TiSi (Cmmm): adjusting strain along [010] under uniaxial stress to reach a required mean nearest-neighbour distance

At which strain along [010] under uniaxial stress does the mean nearest-neighbour distance of TiSi (Cmmm) reach 2.6447 Å, within 0.0030 Å? This is answered by calculations with PET-OMAD-S in UPET. Only the settings -3, -1.5, 0, +1.5 and +3 % can be computed.

At 0 %, the starting point, the result is 2.6261 Å. The value is too low. To learn which way it moves, a second run is made at +1.5 %, and the result is 2.6171 Å. A straight line through the last two points puts the target near -3.1 %. We run at -3 %, the nearest available setting, and obtain 2.6644 Å. The last two results, joined by a straight line, meet the target at about -1.1 %. At -1.5 %, the available setting closest to this, the result is 2.6459 Å. This is within the tolerance, so the search ends.